We look for the biaxial strain in the (001) plane that brings the density of GeN2 (Pa-3) to 6.35 g/cm³, allowing a deviation of 0.01 g/cm³. Each run uses SevenNet-l3i5+D3(BJ) in SevenNet 0.13.0. Runs are possible at 0, +0.5, +1 and +1.5 % and at no other setting.

Starting at +1.5 %, we obtain 6.20 g/cm³. The value so far is too low. Since stretching a crystal usually lowers its density, the next setting to try is +1 %, which gives 6.25 g/cm³. A straight line through the last two runs reaches the target at about 0.00 %. The nearest available setting is 0 %, which gives 6.35 g/cm³. This meets the target of 6.35 g/cm³ within the tolerance, and the search ends.